### Finding the share of Zn replaced by Cd that gives MgZn3O4 (Pm) a chosen density

The aim is to find the share of Zn replaced by Cd giving MgZn3O4 (Pm) a density of 5.60 g/cm³, accurate to 0.04 g/cm³. Each run is a WC calculation in SIESTA. Only the settings 0, 33.3, 66.7 and 100 % are available for runs.

Starting at 100 %, the result is 5.81 g/cm³.

The first setting tried sits at the edge of the range, and the result was too high. Only settings on one side are left to try. 66.7 % comes next and yields 5.60 g/cm³. That is close enough to the target of 5.60 g/cm³, and the search stops after two runs.